This section seeks the pressure at which AgAsSe2 (R-3m) attains a lattice parameter a of 3.890 Å, to within 0.002 Å, using PBE as implemented in SIESTA 5.4.2. Calculations are available only at 0, 0.5, 1, 1.5 and 2 GPa, so the answer can be given only in terms of these settings.

The search begins at 0 GPa, where the calculation yields 3.914 Å. It is established that pressure usually shortens the lattice parameters. As the value found up to this point is too high, the search continued at 0.5 GPa, where the calculation gave 3.905 Å. The last two runs, joined by a straight line, suggest that the target lies at about 1.33 GPa. The next run therefore uses 1.5 GPa, the nearest setting available, and gives 3.891 Å. This meets the target: at 1.5 GPa the value is 3.891 Å, reached after three runs in total.